### Finding the biaxial strain in the (001) plane at which GeSnO2 (P4/nmm) reaches a target volume per atom

For GeSnO2 (P4/nmm), the biaxial strain in the (001) plane is sought at which the volume per atom comes to 16.66 Å³, with a tolerance of 0.03 Å³. Each run is a rev-vdW-DF2 calculation in CP2K 2026.2. Calculations are available only at -0.8, 0, +0.8 and +1.6 %.

The initial run is made at 0 % and gives 16.82 Å³.

So far the value is too high. It is known that stretching a crystal usually gives it more volume. The next run accordingly used -0.8 % and obtained 16.64 Å³.

This satisfies the tolerance around the target 16.66 Å³, and the search concludes after two runs.

An interpolation between the calculated points puts exactly 16.66 Å³ at about -0.711 %.